Adjustment of thickness of a film with (11-20) faces to reach a target band gap in ZnAlPS (R3m)

The aim is to determine at which thickness of a film with (11-20) faces the band gap of ZnAlPS (R3m) reaches 1.98 eV, within 0.04 eV. This is addressed with calculations at the HSE06 level in VASP. Calculations are available only at 5.7, 9.6, 13.4 and 17.2 Å.

The search begins at 9.6 Å, where the result is 2.59 eV. The value is too high, and one run alone does not indicate the direction of change. A second run at 17.2 Å is therefore made, giving 2.71 eV.

The result moved the wrong way. A run at 5.7 Å, on the opposite side, gives 1.98 eV. This is within the tolerance of the target, and the search ends here.